**Locating the biaxial strain in the (001) plane at which CuAg2Sn (Pmm2) attains a required strain normal to the plane**

Using VASP with PBEsol, we determined which biaxial strain in the (001) plane brings the strain normal to the plane of CuAg2Sn (Pmm2) to 0.996 %, allowing a deviation of 0.200 %. Runs are available at -1.6, -0.8, +0.8 and +1.6 % and at no other settings.

A calculation at +0.8 % gives a value of -1.017 %. The current value is too low. As a crystal that is stretched in a plane usually gets thinner across it, the appropriate next setting is -0.8 %, and this yields 1.127 %. With the target of 0.996 % now matched within the tolerance, the search ends after two runs. An interpolation of the results places the exact target of 0.996 % at about -0.702 %.